MoSi2 (I4/mmm): biaxial strain in the (110) plane required for a specified density

The density of MoSi2 (I4/mmm) depends on the biaxial strain in the (110) plane, and r2SCAN runs in the unnamed plane-wave code are used to find where it reaches 6.145 g/cm³, within 0.010 g/cm³. Only the settings 0, +0.75, +1.5 and +2.25 % are supported for runs.

A first calculation at 0 % gives 6.302 g/cm³. The result is too high, and because stretching a crystal usually lowers its density, the search moves to +1.5 %. This run gives 6.148 g/cm³. With this result inside the tolerance, the workflow finishes after two runs.